The aim is to find, among 11 crystals of space group Pmma, one with a Debye temperature of 176.73 K, to within 8.00 K. Candidates are calculated one after another with PET-OMAD-S, using UPET.

The volume per atom of each candidate is known from earlier calculations:

| candidate | volume per atom (Å³) |
|---|---|
| PtRe | 14.6 |
| SiSn | 26.6 |
| ZrHfV2Re2 | 16.4 |
| SiGe | 21.2 |
| VPt | 13.8 |
| TaPt | 15.9 |
| Se | 21.8 |
| ZrTaN2 | 11.0 |
| CaZrIr4 | 17.0 |
| PtW | 15.1 |
| MgCd | 20.5 |

To choose among the candidates, we use what earlier results show for crystals of space group Pmma: a larger volume per atom mostly comes with a lower Debye temperature. Candidate 1 is ZrHfV2Re2. The calculation gives 251.00 K. Above the target. Next is MgCd, with a volume per atom of 20.5 Å³, which is larger. The calculation gives 204.10 K. A linear estimate through the last two points gives a volume per atom of about 22.9 Å³. The remaining crystal closest to that is Se, at 21.8 Å³. It comes out at 174.07 K. This crystal is the one that was looked for, so the search stops here.